Target: a substitution energy of 4.215 eV ± 0.200 eV, among 14 antimony-doped crystals. Each substitution energy is calculated individually with PET-OMat-S in UPET 0.3.1.

Known values of change in volume per atom from earlier calculations are collected here for all candidates.

```json
[
  {"candidate": "TaNb2N3", "crystal structure": "P-6m2", "defect": "Sb-doped, cell of 24 atoms", "change in volume (%)": 2.34},
  {"candidate": "TiTaCN", "crystal structure": "R3m", "defect": "Sb-doped, cell of 28 atoms", "change in volume (%)": 2.38},
  {"candidate": "BeCdSn2P4", "crystal structure": "I-4", "defect": "Sb-doped, cell of 32 atoms", "change in volume (%)": 0.22},
  {"candidate": "ZnSnO3", "crystal structure": "R-3", "defect": "Sb-doped, cell of 40 atoms", "change in volume (%)": -0.03},
  {"candidate": "Ir4SiGe3", "crystal structure": "R3", "defect": "Sb-doped, cell of 32 atoms", "change in volume (%)": 2.41},
  {"candidate": "Zn3HgTe2S2", "crystal structure": "P3m1", "defect": "Sb-doped, cell of 48 atoms", "change in volume (%)": -0.09},
  {"candidate": "SiO2", "crystal structure": "P2_1", "defect": "Sb-doped, cell of 36 atoms", "change in volume (%)": 3.09},
  {"candidate": "SiGe2", "crystal structure": "Pmn2_1", "defect": "Sb-doped, cell of 24 atoms", "change in volume (%)": 2.29},
  {"candidate": "Ca3GeO", "crystal structure": "Imma", "defect": "Sb-doped, cell of 30 atoms", "change in volume (%)": 1.03},
  {"candidate": "AlP", "crystal structure": "wurtzite", "defect": "Sb-doped, cell of 36 atoms", "change in volume (%)": 2.05},
  {"candidate": "HfSi2SnO8", "crystal structure": "I-4m2", "defect": "Sb-doped, cell of 48 atoms", "change in volume (%)": 0.71},
  {"candidate": "Mg2SiSnN4", "crystal structure": "I-4", "defect": "Sb-doped, +3% biaxial strain in the (001) plane, cell of 32 atoms", "change in volume (%)": 3.45},
  {"candidate": "CeCu2Ge2", "crystal structure": "I4/mmm", "defect": "Sb-doped, cell of 25 atoms", "change in volume (%)": 2.31},
  {"candidate": "Si5Ge", "crystal structure": "C2/m", "defect": "Sb-doped, cell of 24 atoms", "change in volume (%)": 1.84}
]
```

Previous results for antimony-doped crystals show change in volume per atom and substitution energy rising together in most cases, with a larger change in volume per atom usually paired with a higher substitution energy. This guides the selection.

The search begins with Sb-doped SiGe2, whose substitution energy is 0.668 eV.

Since the value is too low, we choose Sb-doped Mg2SiSnN4, whose change in volume per atom is larger at 3.45 %. The result is 4.308 eV.

It is the crystal that was looked for, found after two runs.